Pressure as a route to a target volume per atom in Al2SeS (P-6m2)

This search looks for the pressure at which the volume per atom of Al2SeS (P-6m2) equals 20.827 Å³, to within 0.100 Å³. All runs are done with PBE+D3(BJ) in VASP. A run can be set up at 0, 1, 2 and 4 GPa, but not at any other setting.

The search starts at 0 GPa. The result is 22.881 Å³. So far the result is too high. It is known that pressure lowers the volume per atom. This points to 2 GPa as the next setting, which gives 21.670 Å³. A straight line through the last two points crosses the target at about 3.4 GPa. Of the available settings, 4 GPa is nearest. It gives 20.852 Å³. That meets the target within the tolerance, so the search finishes with three runs.